Selecting from crystals that contain manganese by volume per atom

We seek, among 14 crystals that contain manganese, a crystal with a volume per atom of 14.9 Å³. A deviation of 0.6 Å³ is accepted. Each candidate is calculated separately with PBE, using VASP.

The table gives the mean atomic mass of each candidate. These values are known in advance.

| candidate | mean atomic mass (u) |
|---|---|
| LaMn5P3 (Cmcm) | 56.3 |
| La5Mn3In2 (I2_13) | 108.9 |
| MnRh2O4 (spinel) | 46.4 |
| MnAu (CsCl type) | 126.0 |
| Mn2CuSi2 (Pmma) | 45.9 |
| BaMnS3 (P6_3/mmc) | 57.7 |
| TiVMnCo (P4mm) | 53.2 |
| Nb3Mn2Si (Fd-3m) | 69.4 |
| Mn4Ga3Co8Ge (R-3m) | 60.8 |
| Mn22WB6 (F-43m) | 50.3 |
| Ho3Mn4Sn4 (Immm) | 108.1 |
| MnSO4 (Cmcm) | 25.2 |
| Er2Mn17Fe4 (I4/mmm) | 64.9 |
| MnZnCd2Te4 (Cm) | 106.9 |

Among crystals that contain manganese, a higher mean atomic mass mostly goes with a larger volume per atom. We use this to guide the search.

The first candidate is MnSO4. Its volume per atom comes out as 12.6 Å³. Too low. We move to a higher mean atomic mass and select Mn2CuSi2, with 45.9 u. There the value is 12.7 Å³. The result lies below the target. We therefore turn to a crystal with a higher mean atomic mass: LaMn5P3, at 56.3 u. Its value is 14.1 Å³. A straight line through the two latest results suggests a mean atomic mass of about 62.2 u. Since Mn4Ga3Co8Ge lies nearest, at 60.8 u, it is calculated next. The value is 11.7 Å³. Against expectation, Mn4Ga3Co8Ge moved away from the target. The mean atomic mass is a useful guide, but not a complete one. We proceed. We are below the target. Next is Nb3Mn2Si, with a higher mean atomic mass of 69.4 u. Its result is 14.8 Å³. The search is complete after five runs. This is the crystal sought.